**Searching among crystals with the Heusler structure for a wanted elastic constant C44**

The task is to pick, from 13 crystals with the Heusler structure, the one whose elastic constant C44 is 159.51 GPa within 4.00 GPa. We work through the candidates one by one, using PBEsol in the unnamed code.

The table below lists the volume per atom of each candidate, taken from earlier calculations.

| candidate | volume per atom (Å³) |
|---|---|
| TmInFe2 | 16.3 |
| HfVMn2 | 13.3 |
| AgPd2Sn | 16.3 |
| MnGaNi2 | 11.6 |
| ZnNi2Si | 11.1 |
| Li2TiAl | 14.5 |
| Al2NiRu | 12.4 |
| ZnFeCo2 | 11.0 |
| ZrNbMo2 | 17.0 |
| LiPd2Sn | 15.3 |
| Al2CoRu | 12.3 |
| TiNbMo2 | 15.8 |
| MgNi2Sn | 14.1 |

When we look at earlier results for crystals with the Heusler structure, a larger volume per atom tends to go with a lower elastic constant C44. That gives us a sensible way to choose. Our first calculation is for ZrNbMo2, with a result of 29.80 GPa. Too low. The next candidate should have a smaller volume per atom, so we take ZnFeCo2, at 11.0 Å³, and get 156.91 GPa. We are now close enough to the target of 159.51 GPa, and this crystal is the one we wanted.